Which biaxial strain in the (111) plane gives KSrHfBiO6 (F-43m) a strain normal to the plane of -0.498 %, allowing 0.100 %? The answer comes from calculations with PBE, run in VASP 6.6.1. Runs can only be done at -1.5, -0.75, +0.75 and +1.5 %. Nothing in between is available.

We start at -1.5 % and obtain 1.305 %.

The value so far is too high. Since a crystal that is stretched in a plane usually gets thinner across it, the next run moves to +0.75 %, which gives -0.560 %.

This lies within the tolerance, and the search ends.

Linear interpolation between the runs places an exact -0.498 % near +0.675 %.